For Na4MgTe2Cl2 (I4/mmm), the strain along [110] under uniaxial stress is sought at which the volume per atom amounts to 26.377 Å³, with a tolerance of 0.020 Å³. Calculations with PBE in the unnamed code serve to find it. The settings open to calculation are restricted to -2.25, -1.5, -0.75 and 0 %.

The search is begun at -2.25 %, where 26.187 Å³ is obtained. The value obtained so far is too low. Since stretching a crystal usually gives it more volume, the next run is made at -1.5 %, which gives 26.260 Å³.

A linear estimate from the last two runs places the target at about -0.30 %. The run is therefore made at 0 %, the nearest available setting, and yields 26.408 Å³. As the target lies between the results for -1.5 % and 0 %, the setting -0.75 % is taken in between, where 26.333 Å³ is obtained. The search ends without a setting that satisfies the tolerance. The target of 26.377 Å³ is enclosed by the results for -0.75 % and 0 %, two neighbouring settings, and the smaller deviation is found at 0 %, where the value is 26.408 Å³. Linear interpolation places the target at about -0.31 %.